Which of the crystals of space group P4/mmm has the wanted Young's modulus

We look for a crystal with a Young's modulus of 34.6 GPa, allowing 6.0 GPa, among 16 crystals of space group P4/mmm. One candidate at a time is calculated with MACE-MPA-0+D3(BJ) in MACE 0.3.16. The following table collects the mean nearest-neighbour distance of the candidates from earlier calculations.

| candidate | mean nearest-neighbour distance (Å) |
|---|---|
| LaTi2AgO6 | 2.094 |
| ZrAl2PbO6 | 1.992 |
| NaLaTi2O6 | 2.087 |
| Sr2ZrPbO6 | 2.264 |
| TiPbSeO2 | 2.267 |
| HfAl2PbO6 | 1.990 |
| NaAgCl2 | 2.769 |
| Sr2InSbO6 | 2.158 |
| TiSnPb2O6 | 2.140 |
| BaSr2Ti4PbO12 | 2.128 |
| Ba2ZrPbO6 | 2.294 |
| Ti2SnPbO6 | 2.130 |
| Ca2ZrPbO6 | 2.247 |
| Yb2SO | 2.572 |
| KLaHf2O6 | 2.208 |
| Ba2ScTaO6 | 2.195 |

For crystals of space group P4/mmm, previous results suggest a simple guide: where the mean nearest-neighbour distance is larger, the Young's modulus is mostly lower. The candidates are picked with this in mind. First calculated is NaLaTi2O6, and the result is 252.6 GPa. Since the result lies above the target, we turn to a crystal with a larger mean nearest-neighbour distance. This is Yb2SO, at 2.572 Å, and it gives 122.7 GPa. The value is too high. A larger mean nearest-neighbour distance should help, so NaAgCl2 (2.769 Å) is next. Its result is 33.3 GPa. This crystal meets the target of 34.6 GPa, and the search stops after three runs.